The goal is the biaxial strain in the (11-20) plane that brings the volume per atom of Ir3RuO8 (R-3) to 10.283 Å³, with a tolerance of 0.020 Å³. The runs use PBE in VASP. The available runs cover 0, +1, +2 and +3 % and no other settings.

The search begins at 0 %, with a result of 9.912 Å³. The value so far is too low. Since stretching a crystal usually gives it more volume, the search moves to +1 %, which gives 10.035 Å³.

The last two runs, joined by a straight line, point to roughly +3.0 %. At +3 %, the nearest available setting, the result is 10.286 Å³. The target of 10.283 Å³ is met within the tolerance, so no further run is needed.